Calculations with PBE, performed with VASP 6.6.1, are used to establish at which biaxial strain in the (001) plane the band gap of CaF2 (fluorite) comes to 7.03 eV within 0.01 eV. The settings open to calculation are restricted to -1, -0.5, 0, +0.5 and +1 %.

The first run, at +1 %, gives 6.97 eV. The first run was made at the outermost setting available, and the value it gave lies below the target. Only settings on one side therefore remain, and the next run is made at +0.5 %, which gives 7.04 eV. This value lies within the tolerance of the target, so the search is concluded after two runs.